Out of 10 crystals that contain zinc, we look for a crystal whose effective hole mass comes to 0.331 mₑ, allowing 0.020 mₑ. Its effective hole mass is computed candidate by candidate with TASK in GPAW. It should be kept in mind that the geometries come from a prior relaxation with r2SCAN.

The minimum direct gap of every candidate is already known from earlier calculations, as the following table shows.

<table>
<tr><th>candidate</th><th>structure</th><th>minimum direct gap (eV)</th></tr>
<tr><td>Zn2GeSnO6</td><td>R3</td><td>2.9</td></tr>
<tr><td>Ca2ZnP2</td><td>I4/mmm</td><td>2.2</td></tr>
<tr><td>ZnPbSe2</td><td>Pmn2_1</td><td>2.7</td></tr>
<tr><td>Zn4TeSe2S</td><td>Cm</td><td>2.5</td></tr>
<tr><td>Zn2TeSe</td><td>P3m1</td><td>1.8</td></tr>
<tr><td>Ca2ZnAs2</td><td>I4/mmm</td><td>2.1</td></tr>
<tr><td>Zn2CdTeSe2</td><td>P3m1</td><td>1.1</td></tr>
<tr><td>ZnP2</td><td>P2_1/c</td><td>1.3</td></tr>
<tr><td>ZnCdSeS</td><td>P3m1</td><td>2.3</td></tr>
<tr><td>HfZnN2</td><td>R-3m</td><td>3.5</td></tr>
</table>

For crystals that contain zinc, earlier results suggest that the minimum direct gap and the effective hole mass tend to rise together: a larger minimum direct gap mostly comes with a larger effective hole mass. This guides the choice of candidates.

Taking ZnCdSeS first, we obtain 0.489 mₑ. That result is too high, so a crystal with a smaller minimum direct gap comes next: Ca2ZnAs2, whose minimum direct gap is 2.1 eV. It gives 0.411 mₑ. A linear estimate from the last two results places the target at a minimum direct gap of roughly 1.9 eV. Among those left, Zn2TeSe, with 1.8 eV, is nearest, and its result is 0.329 mₑ. With that, the search is over, since this crystal matches the target within the tolerance after three runs.